Among 8 crystals of space group P2_13 that contain germanium, one with a lattice parameter a of 4.74 Å (tolerance 0.02 Å) is wanted. Candidates are calculated singly with PBE in VASP 6.6.1. The mean atomic mass is available for each candidate beforehand:

```json
[
  {"candidate": "PdGe", "mean atomic mass (u)": 89.53},
  {"candidate": "RuGe", "mean atomic mass (u)": 86.85},
  {"candidate": "FeGe", "mean atomic mass (u)": 64.24},
  {"candidate": "CoGe", "mean atomic mass (u)": 65.78},
  {"candidate": "MnGe", "mean atomic mass (u)": 63.78},
  {"candidate": "NiGe", "mean atomic mass (u)": 65.66},
  {"candidate": "WGe", "mean atomic mass (u)": 128.24},
  {"candidate": "PtGe", "mean atomic mass (u)": 133.86}
]
```

Among crystals of space group P2_13 that contain germanium, a higher mean atomic mass has mostly gone with a larger lattice parameter a in earlier results. The search uses this to pick candidates.

The first candidate is WGe, with a lattice parameter a of 5.01 Å. The result is above the target. We move to a lower mean atomic mass and try RuGe (86.85 u), which gives 4.89 Å. Since the value is too high, we choose MnGe, whose mean atomic mass is lower at 63.78 u. The result is 4.76 Å. This crystal matches the target of 4.74 Å, and the search ends after three runs.